# Finding the share of Y replaced by Lu at which Y2Mg (R32) reaches a target formation energy

At which share of Y replaced by Lu the formation energy of Y2Mg (R32) comes to 0.063 eV/atom, within 0.002 eV/atom, is settled here by calculations with PBE in CP2K 2026.2. Within this work, runs are possible at 0, 25, 50, 75 and 100 % and at no other settings.

With 75 % as the first setting, the result is 0.068 eV/atom. One run does not reveal in which direction a lower value lies, so a second run is made at 100 %. The result is 0.073 eV/atom. Drawing a straight line through the last two results puts the target at about 50 %, so the next run is at 50 %, the nearest setting available. It gives 0.064 eV/atom. Since this result is close enough to the target of 0.063 eV/atom, the search ends.

All of the runs described so far are summarised below, in the sequence in which they were performed.

```
share replaced (%)  formation energy (eV/atom)
75                                       0.068
100                                      0.073
50                                       0.064
```